## Biaxial strain in the (001) plane needed for a given minimum direct gap of Sc2AlInN4 (P2/m)

Which biaxial strain in the (001) plane gives Sc2AlInN4 (P2/m) a minimum direct gap of 2.599 eV, within 0.006 eV? Runs with G0W0@PBE in VASP are used to find it. Before these calculations, all structures had been relaxed with LDA. Runs are available only at -1.5, -1, -0.5 and 0 %.

Starting at 0 %, the calculation gives 2.715 eV.

The starting setting was the most extreme one available. Its value exceeded the target. Settings on the far side do not exist, so the search moved the other way. With -1 %, the value is 2.638 eV.

A straight line through the last two results meets the target near -1.51 %. The run at -1.5 % gives 2.595 eV.

The target of 2.599 eV is reached within the tolerance. The search ends here after three runs.